Finding the biaxial strain in the (001) plane that gives PbTe (rock salt) a chosen density

The target is a density of 7.91 g/cm³ for PbTe (rock salt), with a tolerance of 0.02 g/cm³. Runs with PBE in GPAW are made at different values of the biaxial strain in the (001) plane until it is met. Runs can be carried out at 0, +0.75, +1.5 and +2.25 %, and at no other setting.

A first run at +1.5 % gives 7.68 g/cm³.
The value so far is too low. It is known that stretching a crystal usually lowers its density. The next run therefore uses 0 %, which gives 7.90 g/cm³.
This lies within the tolerance of the target, and the search ends.